Protocol: selecting one of the films that contain cadmium by its ionisation energy

Which of 10 films that contain cadmium has an ionisation energy of 6.87 eV, within 0.06 eV? I calculate the ionisation energy candidate by candidate with HSE06@PBE in GPAW. I took the crystal structures from a previous relaxation with r2SCAN. Before starting, I collect the known band gap of each candidate from earlier calculations in a table.

| candidate | crystal structure | film | band gap (eV) |
|---|---|---|---|
| CdPbSeS(11-20) | R3m | 8.1 Å | 2.186 |
| Cd3TeSeS(100) | Imm2 | 8.7 Å | 1.883 |
| MgCdSeS(11-20) | P3m1 | 8.3 Å | 3.217 |
| Na4ZnCdS4(001) | I222 | 10.9 Å | 3.141 |
| MgCd2Te2Se(010) | Cm | 4.5 Å | 3.032 |
| CdHgS2(100) | Pca2_1 | 3.6 Å | 2.267 |
| BaCd2As2(10-11) | P-3m1 | 13.9 Å | 0.919 |
| ZnCdSe2(11-20) | R3m | 6.2 Å | 2.503 |
| CdBiS2Br(100) | C2/m | 6.6 Å | 1.784 |
| CdZnS2(11-20) | R3m | 7.9 Å | 2.988 |

I guide the choice by a trend seen in earlier results for films that contain cadmium: those with a larger band gap mostly have a higher ionisation energy.

1. Run 1: ZnCdSe2(11-20), with an ionisation energy of 6.27 eV.
2. The value is below the target. I move to MgCdSeS(11-20), whose band gap is larger (3.217 eV), and obtain 6.89 eV.

This is the crystal sought. The search is complete.